### Volume per atom of Mg3ZnTe4 (P-43m) as a function of biaxial strain in the (111) plane

Question: at which biaxial strain in the (111) plane does the volume per atom of Mg3ZnTe4 (P-43m) reach 32.422 Å³, within 0.080 Å³? We answer this with PBE calculations in ABINIT. Runs are only possible at -2, -1, 0, +1 and +2 %.

We start at 0 %. The result is 33.258 Å³. The last result is too high. The relevant physics is that stretching a crystal usually gives it more volume. −1 % lies on the side this suggests. Its result is 32.833 Å³. From a linear estimate, the target lies at about −2.0 %. We pick −2 %, the nearest available setting, and get 32.439 Å³. That is close enough to 32.422 Å³. We stop after three runs.